We search 13 crystals that contain aluminium for an effective electron mass of 0.264 mₑ. The tolerance is 0.060 mₑ. Candidates are calculated one after the other with revPBE in FLEUR. All geometries had been optimized with PBEsol before this work. The band gap of the candidates, from earlier calculations, is listed below.

\begin{tabular}{lrr}
\hline
candidate & structure & band gap (eV) \\
\hline
ScAlO3 & R3c & 4.8 \\
GaAlN2 & R-3m & 2.5 \\
ScAl2InO6 & R3 & 3.6 \\
Y2AlGaO6 & R-3 & 5.1 \\
Al2BAsP2 & I-4m2 & 0.7 \\
Al2AsP & R3m & 1.4 \\
Al2GaInN4 & P4/mmm & 1.3 \\
AlB2PN2 & P3m1 & 0.7 \\
ScAl2InO6 & P-3m1 & 3.1 \\
Sc3Al2N5 & C2/m & 0.7 \\
InAlN2 & R-3m & 2.0 \\
Al4Sb3As & I-42m & 1.1 \\
AlBN2 & R-3m & 2.7 \\
\hline
\end{tabular}

The choice follows a trend from earlier results for crystals that contain aluminium: where the band gap is larger, the effective electron mass is mostly larger. A first calculation, for AlBN2, gives 0.438 mₑ. Too high, so a crystal with a smaller band gap is tried: GaAlN2, at 2.5 eV, which gives 0.327 mₑ. Since the value is too high, we try Al2AsP. Its band gap of 1.4 eV is smaller. The result is 0.324 mₑ. It meets the target within the tolerance. The search ends after three runs.